Among 8 crystals that contain gallium, the workflow searches for one with an effective electron mass of 0.214 mₑ within 0.010 mₑ. The effective electron mass is obtained from WC calculations in SIESTA 5.4.2, one candidate at a time. The calculations start from structures that were relaxed earlier with LDA.

The following table gives the band gap of the candidates, as obtained in earlier calculations.

```
candidate    structure  band gap (eV)
GaIn5As3P3          Pm            0.3
AlGa2InS6           R3            1.1
ScAlGa2S6           R3            0.9
Ga3InO6             R3            2.3
GaIn5As2P4          Pm            0.4
AlGaO3             R3c            4.1
Cs2Ga2Br3F3        R3m            2.7
LuAlGa2S6           R3            1.0
```

In earlier results for crystals that contain gallium, the effective electron mass mostly rises with the band gap, so that a larger band gap goes with a larger effective electron mass. The candidates are chosen accordingly.

1. The first candidate is Cs2Ga2Br3F3, with a calculated effective electron mass of 0.575 mₑ.
2. The result is above the target. The search therefore moves to a crystal with a smaller band gap, GaIn5As3P3 (0.3 eV), which gives 0.027 mₑ.
3. From the last two points, a straight line predicts a band gap of roughly 1.1 eV. The nearest remaining crystal is AlGa2InS6, with 1.1 eV. It yields 0.121 mₑ.
4. The last two results, joined by a straight line, meet the target at a band gap of about 1.9 eV. Of the remaining crystals, Ga3InO6 (2.3 eV) is closest. It gives 0.214 mₑ.

That meets the target of 0.214 mₑ within the tolerance, and the search stops after four runs.